Calculations with HSE12s in VASP are used to find the biaxial strain in the (001) plane at which Li2GaRh (F-43m) has a mean nearest-neighbour distance of 2.5733 Å, to within 0.0010 Å. No settings other than -2.4, -1.2, 0, +1.2 and +2.4 % were considered in the runs.

The search is started at 0 %, which gives 2.5688 Å. The result is too low, and stretching a crystal usually moves its atoms apart. The next setting is therefore +1.2 %, for which 2.5732 Å is obtained. This result lies within the tolerance, so no further runs are made.